**Searching crystals that contain tantalum for a target formation energy**

Which of 9 crystals that contain tantalum has a formation energy of -1.2777 eV/atom, within 0.0900 eV/atom? We calculated the formation energy for one candidate at a time with PBEsol in VASP 6.6.1. For each candidate, the mean nearest-neighbour distance from earlier calculations is as follows:

```
candidate,structure,mean nearest-neighbour distance (Å)
Ti3Ta2WSi2,Pm,2.608
Ta3W2C5,Immm,2.193
Ta2Nb2VN5,Imm2,2.123
TaNbW2Si8,Cmm2,2.630
ScHf2TaO8,I-4,2.001
Cs2TaNbO6,Pmm2,2.107
TaNbCN,P6_3mc,2.182
TaNb2V3N6,Amm2,2.092
LiTa2AgO6,R-3,2.024
```

Earlier results for crystals that contain tantalum suggest that the formation energy is mostly higher where the mean nearest-neighbour distance is larger, and the search uses this as a guide.

The first candidate is TaNbCN, with a formation energy of -0.9519 eV/atom.

Above the target, hence a smaller mean nearest-neighbour distance: Ta2Nb2VN5, with 2.123 Å, gives -1.1663 eV/atom.

A straight line through the last two results puts the target at a mean nearest-neighbour distance of about 2.092 Å. Of those left, TaNb2V3N6 comes nearest (2.092 Å), and it gives -1.2873 eV/atom.

This meets the target of -1.2777 eV/atom, so it is the crystal in question.